# Finding the share of In replaced by Al at which In4Sb3As (P-43m) reaches a target Poisson's ratio

We look for the share of In replaced by Al that brings the Poisson's ratio of In4Sb3As (P-43m) to 0.300 (tolerance 0.001), using MACE-MPA-0 in MACE. Runs are possible only at 0, 25, 50, 75 and 100 %.

At 25 %, the first result is 0.316. That is too high. One run does not show which way to go, so a second run follows at 75 %. It gives 0.299. The setting 75 % meets the target with 0.299. To reach 0.300 exactly, interpolation suggests a setting of about 72.1 %.